For TaMoSe2S2 (P3m1), we look for the biaxial strain in the (0001) plane that gives a volume per atom of 18.8 Å³, accepting a deviation of 0.1 Å³. The runs are done with GPAW 26.7.0 at the PBE+D3(BJ) level. Keep in mind that calculations are possible at -4.5, -3, -1.5 and 0 % and at no other settings.

The first run, at 0 %, gives 19.3 Å³. Known from physics: stretching a crystal usually gives it more volume. With the current value too high, the search moves to -3 % and obtains 18.3 Å³. From a linear estimate through the two most recent runs, the target should lie at about -1.5 %. The next run is at -1.5 %, the nearest available setting, and gives 18.8 Å³. The target is reached within the tolerance after three runs, and the search is complete.